A volume per atom of 13.57 Å³, within 0.05 Å³, was sought for Ti2InN (P6_3/mmc) by varying the pressure. All runs were performed with SevenNet-l3i5 in SevenNet 0.13.0. Runs are restricted to the settings 0, 3, 6, 9 and 12 GPa.

The search was begun at 0 GPa, where 14.61 Å³ was obtained.

The result up to this point was too high. This, together with the fact that pressure lowers the volume per atom, led to 3 GPa being calculated next, and 14.30 Å³ was obtained.

According to a straight line through the two latest results, the target lies at about 10.1 GPa. At 9 GPa, the nearest possible setting, 13.77 Å³ was obtained.

A linear estimate from the last two runs places the target near 11.3 GPa. The run was made at 12 GPa, the closest setting available, and gave 13.55 Å³.

The value agrees with the target of 13.57 Å³ within the tolerance, and the search was therefore stopped after four runs.